### Candidate search for a given ionisation energy among films with (010) faces

Target: an ionisation energy of 3.129 eV, within 0.100 eV, among 10 films with (010) faces. Candidates are calculated one at a time with PBE in Quantum ESPRESSO. Band gap from earlier calculations, by candidate:

```
candidate,crystal structure,film,band gap (eV)
AlGa2As2P(010),Imm2,12.0 Å,1.0
Zn4SeS3(010),Cm,9.8 Å,2.2
ZnSiN2(010),Pna2_1,6.3 Å,2.3
Sc2GaN3(010),Immm,6.8 Å,1.0
HfSnO4(010),Cmmm,13.8 Å,1.7
AlIn3P4(010),Cm,8.3 Å,1.5
Y2Sc3N5(010),Immm,4.7 Å,0.6
CaMgC4(010),Cm,3.7 Å,3.2
Al2GaP3(010),Imm2,11.7 Å,1.3
Al2GaAs2P(010),Imm2,12.0 Å,1.1
```

For films with (010) faces, earlier results indicate that band gaps and ionisation energies mostly rise together. Candidates are chosen accordingly. Candidate 1, Sc2GaN3(010): ionisation energy 4.084 eV. Above target. Y2Sc3N5(010), whose band gap is smaller at 0.6 eV, gives 3.091 eV. This crystal matches the target of 3.129 eV. The search ends after two runs.